Selecting from crystals of space group R-3m by elastic constant C13

Target: an elastic constant C13 of 116 GPa, within 3 GPa, among 9 crystals of space group R-3m. Candidates are computed one by one using MACE-MPA-0 in MACE. The mean nearest-neighbour distance of each candidate is known from earlier calculations and listed below.

| candidate | mean nearest-neighbour distance (Å) |
|---|---|
| Hf2Ti2C3N | 2.22 |
| Al6C3O2 | 1.93 |
| GaAlN2 | 2.07 |
| GaCuS2 | 2.21 |
| CsRbI2 | 3.77 |
| Mg6SnO7 | 2.15 |
| TaNiSi4 | 2.36 |
| KCrS2 | 2.62 |
| HgPb3Se4 | 3.04 |

For crystals of space group R-3m, earlier results mostly pair a larger mean nearest-neighbour distance with a lower elastic constant C13, and this guides the search.

For GaAlN2, the first candidate, the result is 83 GPa. Too low. Next is Al6C3O2, with the smaller mean nearest-neighbour distance of 1.93 Å, giving 116 GPa. The result is within tolerance, so this is the crystal sought, and the search ends after two runs.